The task is to find the strain along [001] under uniaxial stress at which GaN (zinc blende) has a band gap of 1.71 eV, to within 0.01 eV. The band gap is calculated with LDA in CP2K 2026.2. The available settings are 0, +0.8, +1.6 and +2.4 %, and no other values can be run.

Starting at +1.6 %, we obtain 1.75 eV. Since the result is too high and one point alone does not give a direction, a second run follows at 0 %. The result is 1.82 eV.

A straight line through the last two runs reaches the target at about +2.51 %. The nearest available setting is +2.4 %, which gives 1.71 eV. This is within the tolerance of the target, so the search ends here.